# A search among crystals of space group P4/nmm for a wanted value of maximum zone-centre phonon frequency without LO shift

The question is which of 17 crystals of space group P4/nmm has a maximum zone-centre phonon frequency without LO shift of 365.93 cm⁻¹, within 10.00 cm⁻¹. The maximum zone-centre phonon frequency without LO shift was calculated for one candidate at a time, with SevenNet-0 in SevenNet.

The candidates and their known mean atomic masses are as follows.

| candidate | mean atomic mass (u) |
|---|---|
| ZrCoP2 | 53 |
| ZrPdP2 | 65 |
| PdRuGe | 93 |
| TiMnCo4Pb2 | 94 |
| SrAgOF | 58 |
| TiMnCo4Si2 | 49 |
| EuPdPtAs2 | 121 |
| BaCuOF | 59 |
| ScInN2 | 47 |
| LiLaSb2 | 97 |
| Sb2POF | 62 |
| InAuBi | 174 |
| CaAgOF | 46 |
| ZrNbN2 | 53 |
| BaCdAsF | 86 |
| ZnSbAsO | 70 |
| La2PN | 81 |

The choice of the next candidate is guided by earlier results for crystals of space group P4/nmm, in which a higher mean atomic mass mostly coincided with a lower maximum zone-centre phonon frequency without LO shift. For the first candidate, PdRuGe, the maximum zone-centre phonon frequency without LO shift comes out as 255.01 cm⁻¹. Too low, so BaCuOF was next, as its mean atomic mass of 59 u is lower. The result was 321.41 cm⁻¹. The value is too low. Moving to a lower mean atomic mass, the next candidate was CaAgOF, with 46 u, and it gave 428.55 cm⁻¹. Since the result is above the target, I chose a crystal with a higher mean atomic mass, namely SrAgOF (58 u), which gave 365.41 cm⁻¹. This is the crystal in question, and the search ends after four runs.